Among 11 point defects in crystals that contain nitrogen, one with a defect formation energy of 3.18 eV is sought, within 0.30 eV. The candidates are calculated one by one with PET-OMat-S in UPET. Previously calculated values of the outward shift of the neighbours are shown below. Each row is one candidate.

| candidate | crystal structure | defect | mean outward shift of neighbours (Å) |
|---|---|---|---|
| InAlN2 | Pmn2_1 | In vacancy, cell of 31 atoms | 0.2 |
| Ti2CN | P4/mmm | N-on-C antisite, cell of 32 atoms | 0.0 |
| Ca2IN | R-3m | Ca vacancy, cell of 27 atoms | 0.3 |
| TaW2Mo2N5 | P3m1 | Mo vacancy (site 1 of 2), cell of 39 atoms | 0.0 |
| ZnSiN2 | P3m1 | Zn vacancy, cell of 35 atoms | 0.1 |
| HfTiCN | R3m | N vacancy (next to 3 Hf and 3 Ti), cell of 31 atoms | 0.1 |
| ZrHfN2 | P-6m2 | Hf vacancy, cell of 47 atoms | 0.1 |
| Ge2SiN4 | I-42d | Ge vacancy, cell of 27 atoms | 0.1 |
| Si2GeN4 | P1 | N vacancy (site 9 of 16), cell of 27 atoms | 0.0 |
| InTlN2 | P3m1 | In-on-Tl antisite (site 2 of 2), cell of 32 atoms | -0.1 |
| Ti2CrN3 | P-3m1 | N vacancy (next to 3 Cr and 3 Ti), cell of 23 atoms | 0.0 |

The choice of candidate relies on earlier results for point defects in crystals that contain nitrogen. In those results, the defect formation energy is mostly higher where the outward shift of the neighbours is larger. The first crystal tried is the N vacancy in Ti2CrN3, with a defect formation energy of 1.76 eV. This is too low. So a crystal with a larger outward shift of the neighbours is next: the Zn vacancy in ZnSiN2, with 0.1 Å. It gives 3.35 eV. This matches the target of 3.18 eV within the tolerance. The search ends with this crystal.